Determination of the biaxial strain in the (0001) plane required for a given mean nearest-neighbour distance of GaIn3Te2S2 (P3m1)

The question is at which biaxial strain in the (0001) plane the mean nearest-neighbour distance of GaIn3Te2S2 (P3m1) reaches 2.631 Å, within 0.001 Å. It is answered by calculations with r2SCAN+D3(BJ) in VASP. At settings other than -0.75, 0, +0.75 and +1.5 %, no runs could be done.

The calculation at +0.75 % serves as a starting point and gives 2.643 Å. The current result is too high, and stretching a crystal usually moves its atoms apart. This fixes the side on which the next setting is chosen. At 0 % the calculation gives 2.637 Å.

A straight line fitted through the two latest points meets the target near −0.75 %. The closest setting available, −0.75 %, yields 2.631 Å. The deviation from the target is now within the tolerance, and the search is concluded.

For reference, the complete sequence of runs is given below.

```
strain (%)  mean nearest-neighbour distance (Å)
0.75                                      2.643
0                                         2.637
−0.75                                     2.631
```